The target is a maximum zone-centre phonon frequency without LO shift of 723.2 cm⁻¹, within 20.0 cm⁻¹, among 9 crystals that contain lutetium. Each candidate is calculated in turn with PBE, using the unnamed plane-wave code.

Known values of the volume per atom from earlier calculations are collected for all candidates here.

```
candidate          volume per atom (Å³)
LuScO3 (R-3c)                      13.7
NaLuO2 (R-3m)                      13.5
LuGaIn2O6 (R3)                     12.6
LuAlO3 (R32)                       11.3
Lu3InS4 (Pm-3m)                    20.9
LuGa3O6 (R3)                       11.0
LaLuAl2O6 (I-42m)                  10.7
LuYSc2O6 (P4/mmm)                  12.8
NaLuS2 (R-3m)                      22.0
```

Earlier results for crystals that contain lutetium show that those with a larger volume per atom mostly have a lower maximum zone-centre phonon frequency without LO shift. This guides the choice among the candidates.

1. Starting with LuGaIn2O6 gives 593.8 cm⁻¹.
2. The value is below the target. A candidate with a smaller volume per atom, LaLuAl2O6 at 10.7 Å³, gives 736.4 cm⁻¹.

This crystal matches the target of 723.2 cm⁻¹ and is the one that was looked for. The search ends after two runs.